Sr2MgTeO6 (P4/mmm): which pressure gives a lattice parameter a of 3.911 Å, to within 0.002 Å? Calculations with r2SCAN in VASP should answer this. We are restricted to 0, 2, 4 and 6 GPa. Any other setting cannot be run.

First run at 0 GPa: 3.953 Å.

The result is too high, and pressure usually shortens the lattice parameters. Moved to 2 GPa accordingly, which gives 3.937 Å.

The last two runs, joined by a straight line, meet the target at roughly 5.2 GPa. Using 6 GPa, the nearest available, gives 3.910 Å.

This meets the target. Setting 6 GPa, result 3.910 Å, after three runs.